# Finding the thickness of a film with (110) faces at which AlAs (zinc blende) reaches a target mean nearest-neighbour distance

To find the thickness of a film with (110) faces at which the mean nearest-neighbour distance of AlAs (zinc blende) is 2.4481 Å, within 0.0009 Å, I ran a series of calculations with PBE+D3(BJ) in GPAW. Runs are possible only at 4.1, 8.1, 12.2 and 16.2 Å, so that is the set of settings to choose from.

My starting point was 4.1 Å, and the result there was 2.4103 Å. Since the starting run sat at the extreme end of the range and its result was already too low, the search could only move the other way. I tried 12.2 Å next and got 2.4455 Å. The change was in the right direction, only too small, so I moved further to 16.2 Å. That gave 2.4478 Å. Since this lies within the tolerance, the search was complete after three runs.